Matching a desired bulk modulus within a set of crystals of space group Imma that contain sulfur

The question here is which of 9 crystals of space group Imma that contain sulfur has a bulk modulus of 33.0 GPa, to within 1.0 GPa. I calculated the bulk modulus of the candidates one after another with PET-OMat-S, using UPET.

The following table gives the previously calculated volume per atom for each candidate.

| candidate | volume per atom (Å³) |
|---|---|
| Mg4TeSeS2 | 20.81 |
| CrAlCdS4 | 19.72 |
| WSnS4 | 23.71 |
| CaTi2S4 | 21.49 |
| PdReS4 | 19.94 |
| PdWS4 | 20.43 |
| GeSeS | 21.76 |
| HfSnS4 | 23.98 |
| TiSnS4 | 22.35 |

Within crystals of space group Imma that contain sulfur, earlier calculations show that the bulk modulus mostly moves against the volume per atom, such that a larger volume per atom means a lower bulk modulus. The search followed this trend.

The first candidate was PdWS4, for which I obtained a bulk modulus of 40.1 GPa. This is too high, so I turned to a crystal with a larger volume per atom: Mg4TeSeS2, whose volume per atom is 20.81 Å³. It gave 60.3 GPa. The result for Mg4TeSeS2 moved away from the target, contrary to the rule of thumb, so the volume per atom is evidently not all that matters. I continued the search nonetheless. Since the result is above the target, the next candidate was WSnS4, with a larger volume per atom of 23.71 Å³. This gave 32.4 GPa. The crystal thus meets the criterion, and the search was complete after three runs.